At which biaxial strain in the (100) plane does the mean nearest-neighbour distance of LiBiO2 (P4mm) reach 2.0496 Å, within 0.0020 Å? We answer this with calculations using PBE+D3(BJ) in Quantum ESPRESSO. For this question, the runs are limited to 0, +1.5, +3 and +4.5 %. Other settings cannot be computed here.

We start at 0 % and get 2.0538 Å.

Here is what we know so far: the first run used the end of the range, and its value is too high. The remaining settings all lie on one side of it. Trying +3 % next, we get 2.0423 Å.

A linear estimate based on the last two runs points to about +1.1 %. At +1.5 %, the nearest available setting, the result is 2.0460 Å.

So the search ends without a match. The target, 2.0496 Å, lies between the results of the neighbouring settings 0 % and +1.5 %, and neither is close enough. Of the two, +1.5 % comes closest with 2.0460 Å. If we join the two results with a straight line, it crosses the target at about +0.8 %.